### The density of AlN (rock salt) as a function of biaxial strain in the (001) plane: locating a target value

The aim here is to find the biaxial strain in the (001) plane at which the density of AlN (rock salt) comes to 4.312 g/cm³, within 0.009 g/cm³. Each step is an r2SCAN calculation run in the unnamed code. Calculations are available only at -3.6, -2.4, -1.2 and 0 %, so the answer has to be one of these settings.

At 0 %, the starting point, the result is 4.136 g/cm³.

Because stretching a crystal usually lowers its density and the current value is too low, the search moves to -1.2 %. The result there is 4.196 g/cm³.

From a straight line through the two latest points, the target should lie at roughly -3.5 %. A run at -3.6 %, the nearest setting to this, yields 4.315 g/cm³.

We have thus reached 4.312 g/cm³ within the tolerance, and the search finishes here.